Among 8 crystals that contain sodium, the target is a refractive index of 1.695 to within 0.006. Calculations use PBE in VASP 6.6.1 and treat one candidate at a time. Before the property calculations, each structure was relaxed with PBEsol.

The candidates and their band gaps, as obtained in earlier calculations, are as follows.

\begin{tabular}{lr}
\hline
candidate & band gap (eV) \\
\hline
NaBr (rock salt) & 4.210 \\
Na4BrCl3 (Pm-3m) & 4.871 \\
Na2BrCl (P4/mmm) & 4.609 \\
KNaPdH4 (I-4m2) & 2.338 \\
NaLiCl2 (P4/mmm) & 5.650 \\
NaCl (rock salt) & 5.164 \\
Na4Br3Cl (Pm-3m) & 4.406 \\
Na2PdH4 (I4/mmm) & 2.241 \\
\hline
\end{tabular}

For crystals that contain sodium, earlier results indicate that the refractive index is mostly lower where the band gap is larger. The choice of candidates follows this trend. For KNaPdH4, the first candidate, the refractive index comes out at 1.773. Above target, so the search moves to NaBr, with a larger band gap (4.210 eV), and obtains 1.698. With this result the crystal in question is found, after two runs.